A target lattice parameter a among crystals of space group Fm-3m that contain sulfur

Using UPET 0.3.1 with PET-OMAD-S, the workflow calculates the lattice parameter a of 13 crystals of space group Fm-3m that contain sulfur one by one until it finds a value of 9.8460 Å, within 0.0400 Å.

The mean atomic mass of every candidate is already known and is listed in the table below.

| candidate | mean atomic mass (u) |
|---|---|
| ScPb2SbS6 | 77 |
| Sr2CuWS6 | 61 |
| Cd3WS6 | 71 |
| La2TiFeS6 | 57 |
| Cs2TaBiS6 | 85 |
| Co9S8 | 46 |
| ScPb2PS6 | 68 |
| Ba2SbAsS6 | 66 |
| WPb3S6 | 100 |
| ScTaGe2S6 | 56 |
| Ba3WS6 | 79 |
| Mg2ScTaS6 | 47 |
| Cs2TaNbS6 | 73 |

The choice is guided by earlier results for crystals of space group Fm-3m that contain sulfur, where the lattice parameter a is mostly larger when the mean atomic mass is higher. The first calculation, for Co9S8, yields 9.6337 Å. The result falls short of the target, so the search moves to ScTaGe2S6, whose mean atomic mass of 56 u is higher. It gives 9.5723 Å. For ScTaGe2S6 the value moved away from the target, which the rule of thumb did not predict. The mean atomic mass therefore does not decide the outcome alone, and the search continues. Since the result lies below the target, a crystal with a higher mean atomic mass is taken next: Ba2SbAsS6, at 66 u, which gives 9.8663 Å. This crystal is therefore the one the search was looking for, and the search ends after three runs.